The aim is to identify, among 14 crystals of three elements, a crystal whose elastic constant C12 is 28 GPa to within 7 GPa. Candidates are calculated one after another with SevenNet-l3i5 using SevenNet 0.13.0. Earlier calculations give the following values of volume per atom for the candidates.

```
candidate         structure  volume per atom (Å³)
Al2Ni9Ge              P-3m1                  11.3
TiCo4Mo               F-43m                  12.2
MgSc3C                Pm-3m                  19.3
AlBP2                   R3m                  15.6
Fe3SnPb                R-3m                  17.0
Fe2CoNi             Heusler                  10.7
AlCoO3     cubic perovskite                   9.5
Zr4HfN5                R-3m                  12.2
CuBiO3                 R-3c                  13.9
LiNi2Si            P6_3/mmc                  12.2
Hg5Te4S                 R3m                  34.9
PbBiO3     cubic perovskite                  16.7
Ca3La3Pb2              R-3m                  33.3
Ga2InN3              P6_3mc                  13.2
```

In earlier results for crystals of three elements, the elastic constant C12 was mostly lower when the volume per atom was larger. This tendency is used to select among the candidates. For CuBiO3, the first crystal calculated, the elastic constant C12 is 124 GPa. The value is above the target. Next comes a crystal with a larger volume per atom: MgSc3C, at 19.3 Å³. Its result is 50 GPa. As the result exceeds the target, the next candidate should have a larger volume per atom. Ca3La3Pb2, with 33.3 Å³, yields 24 GPa. The search therefore ends with this crystal, having required three runs in total.